This search looks for the strain along [110] under uniaxial stress that brings the band gap of PbTe (rock salt) to 0.62 eV (tolerance 0.01 eV). Calculations use N12 in VASP 6.6.1. The available settings are limited to 0, +0.75, +1.5 and +2.25 %, and the answer must be sought among these.

First run at 0 %: 0.77 eV. Since the first run already used an extreme setting and its value was too high, the search can only move one way. +0.75 % is next and gives 0.72 eV. Drawing a straight line through the last two points puts the target near +2.25 %. So next is +2.25 %: 0.61 eV. Close enough to 0.62 eV, so we're done.